**Locating a wanted band gap among crystals that contain indium**

Calculations with G0W0@PBE in VASP are used to search 11 crystals that contain indium for one whose band gap comes to 0.96 eV, allowing a deviation of 0.09 eV, with one candidate calculated at a time. The crystal structures used in these calculations had previously been relaxed with LDA. Already known for each candidate is the mean atomic mass, which the following table lists.

| candidate | structure | mean atomic mass (u) |
|---|---|---|
| AlInO3 | R3c | 38 |
| In4AsP3 | Pmm2 | 78 |
| GaInO3 | P6_3/mmc | 47 |
| GaIn2P3 | Imm2 | 65 |
| Al2InP3 | I-4m2 | 44 |
| ScAlGa2In2N6 | P1 | 44 |
| Sc2AlInN4 | Pmm2 | 36 |
| ScInN2 | P3m1 | 47 |
| In3AsP2 | P3m1 | 80 |
| GaIn3N4 | Cm | 59 |
| Al4GaInN6 | P3m1 | 31 |

The choice of candidates is guided by earlier results for crystals that contain indium, in which the band gap is mostly smaller where the mean atomic mass is higher.

1. The search begins with ScInN2, whose band gap comes out as 2.31 eV.
2. Because the value exceeds the target, GaIn2P3 is tried next, since its mean atomic mass of 65 u is higher. It returns 1.66 eV.
3. The result is too high, so a candidate with a higher mean atomic mass is needed, and In4AsP3, at 78 u, gives 1.00 eV.

It follows that this is the crystal being looked for, found after three runs.